Search over pressure for a set mean nearest-neighbour distance in InAuI4 (C2/m)

The aim is to find the pressure at which the mean nearest-neighbour distance of InAuI4 (C2/m) reaches 2.934 Å, to within 0.002 Å. Calculations with MACE-MPA-0+D3(BJ) in MACE 0.3.16 are used for this. Runs can be performed only at 0, 1, 2, 3 and 4 GPa.

Starting at 4 GPa gives 2.912 Å. With the result too low and given that pressure usually brings the atoms closer together, the search moves to 3 GPa: 2.922 Å. A linear estimate from the last two runs puts the target near 1.8 GPa. The closest setting available, 2 GPa, gives 2.934 Å. With 2.934 Å at 2 GPa, the target of 2.934 Å is reached after three runs.